To find the biaxial strain in the (111) plane at which the density of ZnO (zinc blende) comes to 5.858 g/cm³ (within 0.009 g/cm³), I ran Tersoff calculations in LAMMPS. Keep in mind that calculations could only be done for -3, -2, -1 and 0 %.

First try: 0 %, which gives 5.730 g/cm³. The value so far is too low. Since stretching a crystal usually lowers its density, the next setting to try is -1 %, which gave 5.789 g/cm³.

A straight line through the last two runs reaches the target at about -2.2 %. The nearest available setting is -2 %, which gives 5.852 g/cm³. That matches 5.858 g/cm³ within tolerance, so the search is done.